This section looks for the share of N replaced by Si at which the distance to the site's neighbours of AlIn2N3 (Cm) comes to 2.3907 Å (to within 0.0040 Å). The calculations use PET-OMat-S+D3(BJ) in UPET. Calculations can be run only at the following settings: 0, 4.17, 8.33 and 16.67 %.

The first run, at 16.67 %, gives 2.4600 Å. With the first setting already at the limit of the range and its result too high, every remaining candidate lies on one side. Next in line is 4.17 %, with a result of 2.3826 Å. One result at 4.17 % and another at 16.67 % lie on either side of the target, so we take 8.33 %, which lies between them. The result is 2.3925 Å. Since this is close enough to 2.3907 Å, the search ends at this point.